**Finding the thickness of a film with (11-20) faces that gives Ti (P6/mmm) the wanted density of states near the Fermi level**

At which thickness of a film with (11-20) faces does the density of states near the Fermi level of Ti (P6/mmm) reach 1.516 states/eV per atom, within 0.040 states/eV per atom? I answer this question with PBEsol calculations in Quantum ESPRESSO. For this question, I am limited to 4.5, 6.8, 9 and 11.3 Å.

I begin at 6.8 Å, which gives 1.875 states/eV per atom. The value is too high. With only one run I cannot tell in which direction to move, so I try 4.5 Å next and obtain 2.220 states/eV per atom. The last step went the wrong way, so I try 9 Å, on the other side. It gives 1.505 states/eV per atom. This result lies within the tolerance of the target value, so no further run is needed.